Calculations with PBEsol in SIESTA are used to track down the share of Au replaced by Pd at which the mean nearest-neighbour distance of Au (fcc) comes to 2.779 Å, allowing a margin of 0.008 Å. Because runs can only be performed at 0, 25, 50, 75 and 100 %, the question comes down to choosing among these settings.

To begin with, a run at 25 % gives 2.861 Å.
That is too high, but a single run does not reveal which way to go, so a second run follows at 0 %. It gives 2.901 Å.
On a linear estimate, the target lies at about 76 %. The nearest setting that can be used is 75 %, and it gives 2.776 Å.
With that, the target of 2.779 Å is met within the tolerance, and three runs turned out to be enough.